Using GPAW 26.7.0 with PBE+D3(BJ), candidates from 10 sheets that contain cadmium are calculated one by one until one has an energy above the bulk of 0.416 J/m² within 0.009 J/m².

Listed below is the layer spacing for each candidate, taken from earlier calculations.

| candidate | form | layer spacing (Å) |
|---|---|---|
| CdMoTeO6 | 2 layers | 9.1155 |
| CdGeI4 | 2 layers | 6.8813 |
| CdHgCl4 | 2 layers | 5.8927 |
| CdSnS2 | 3 layers | 7.5655 |
| CdI2 | 2 layers | 6.8613 |
| HfCdCl6 | 2 layers | 5.9327 |
| CdHgPCl | 3 layers | 7.0320 |
| CdCl2 | 3 layers | 5.8870 |
| CdSiS3 | 2 layers | 9.2016 |
| CdPbI4 | 2 layers | 6.9095 |

Among sheets that contain cadmium, earlier results show that a larger layer spacing mostly goes with a higher energy above the bulk, and the choice follows this.

With CdMoTeO6 as the starting point, the result is 0.526 J/m².

Since the result exceeds the target, CdHgPCl follows, with a smaller layer spacing of 7.0320 Å, and yields 0.267 J/m².

Too low. Turning to a larger layer spacing, the next candidate is CdSnS2 (7.5655 Å), which gives 0.422 J/m².

With a result matching 0.416 J/m², this crystal is the one looked for. It took three runs.